Among 11 crystals that contain aluminium, which one reaches a minimum direct gap of 1.97 eV within 0.09 eV? v2-sregTM calculations in VASP test one candidate at a time. Structural relaxation preceded these calculations and used r2SCAN.

For each candidate, the mean atomic mass is already available:

| candidate | mean atomic mass (u) |
|---|---|
| AlGaSbAs (Pmm2) | 73.35 |
| Ga3AlAs4 (P-43m) | 66.98 |
| Sc2AlGaN4 (P3m1) | 30.33 |
| Al5SbAs4 (Imm2) | 55.64 |
| Y2AlGaN4 (P3m1) | 41.32 |
| AlGaO3 (R3c) | 28.94 |
| LiAl3As2Se2 (P-4m2) | 49.46 |
| AlGa3Sb4 (P-43m) | 90.40 |
| Al3CuAs2Se2 (P-4m2) | 56.53 |
| Al3AuAs2Se2 (P-4m2) | 73.21 |
| AlGaIn2N4 (P3m1) | 47.80 |

Earlier results for crystals that contain aluminium show that those with a higher mean atomic mass mostly have a smaller minimum direct gap. This guides the choice among the candidates. The first candidate is Al5SbAs4, with a minimum direct gap of 1.06 eV. Since the value lies below the target, Y2AlGaN4 is chosen next for its lower mean atomic mass of 41.32 u. It yields 1.92 eV. The result lies within the tolerance, so this crystal is the one sought. The search took two runs.